### Finding the pressure that gives ZrPtGe (half-Heusler) a chosen band gap

At which pressure does the band gap of ZrPtGe (half-Heusler) reach 2.32 eV, within 0.01 eV? Calculations with PBE0 in VASP 6.6.1 answer this. The structures were not relaxed with the method used here. They were relaxed with PBEsol first. Runs are possible only at 0, 2, 4 and 6 GPa.

At 6 GPa, the first calculation gives 2.40 eV.

The first run used a setting at one end of the range. Its value was too high. Only settings on one side remain. The next run uses 4 GPa. It gives 2.38 eV.

The direction was right, but the step was too small. The next run is at 0 GPa and gives 2.32 eV.

This meets the target of 2.32 eV. The search took three runs.